**Tuning the lattice parameter a of MgTiB4 (P6/mmm) by share of B replaced by C**

Problem: find the share of B replaced by C at which the lattice parameter a of MgTiB4 (P6/mmm) reaches 2.903 Å within 0.005 Å. The lattice parameter a is calculated with LDA in VASP 6.6.1. The set of permitted settings is restricted to 0, 2.78, 6.25 and 25 %.

Starting at 0 %, the result is 3.010 Å. An extreme setting was used first and gave a value above the target. The search is thus confined to the settings on the opposite side, of which 6.25 % is taken next. It yields 2.982 Å. Assuming a straight line through the last two results, the target lies near 23.9 %. The run is made at the closest available setting, 25 %, and gives 2.905 Å. The result lies within the tolerance, so the search ends here.

The table gives every run in order of execution.

| share replaced (%) | a (Å) |
|---|---|
| 0 | 3.010 |
| 6.25 | 2.982 |
| 25 | 2.905 |